Screening crystals of space group R3m for a target minimum direct gap

Among 14 crystals of space group R3m, a crystal with a minimum direct gap of 0.267 eV, within 0.030 eV, was sought. Candidates were calculated one after another with r2SCAN+rVV10 in VASP. These calculations were based on structures that had earlier been relaxed with r2SCAN+D3(BJ).

The table below gives the mean atomic mass of every candidate, which was known beforehand.

| candidate | mean atomic mass (u) |
|---|---|
| Sb2TeSe2 | 105.8 |
| GaBiTeSe2 | 112.8 |
| GaTe | 98.7 |
| InSe | 96.9 |
| GaSe | 74.3 |
| SiPbAs2 | 96.3 |
| ZrSeS | 67.4 |
| Bi3SbTe6 | 151.4 |
| BiSbTeSe2 | 123.3 |
| TiSeS | 53.0 |
| SnSeS | 76.6 |
| InSbTe2Se | 114.2 |
| ZnHgSe2 | 106.0 |
| ScSbTe2Se | 100.2 |

For crystals of space group R3m, a higher mean atomic mass had mostly coincided with a smaller minimum direct gap in earlier results, so candidates were selected with this in mind.

1. For the first candidate, ZnHgSe2, the calculation gave a minimum direct gap of 0.213 eV.
2. As the result lay below the target, ScSbTe2Se was taken next for its lower mean atomic mass of 100.2 u, and it gave 0.528 eV.
3. The result was too high. A candidate with a higher mean atomic mass was therefore chosen, Sb2TeSe2 at 105.8 u, and it gave 0.522 eV.

No candidate was found to meet the requirement. From the computed values and the search rule, the mean atomic mass of the wanted crystal was expected to lie between 105.8 u and 106.0 u. None of the candidates not yet calculated fell there. The best result remained 0.213 eV, obtained for ZnHgSe2, after three runs in total.